The objective is a mean nearest-neighbour distance of 2.5124 Å for NbAs2 (C2/m), to within 0.0070 Å, by adjusting the share of As replaced by P. Each run is a PBEsol calculation in VASP. Calculations are available only at the following settings: 0, 25, 50, 75 and 100 %.

The first run, at 0 %, gives 2.5971 Å.
The first run used the setting at one end of the available range, and its result was too high. Only settings on one side therefore remain, and the next run uses 50 %. It gives 2.5104 Å.
The result is close enough to the target, and the search stops after two runs.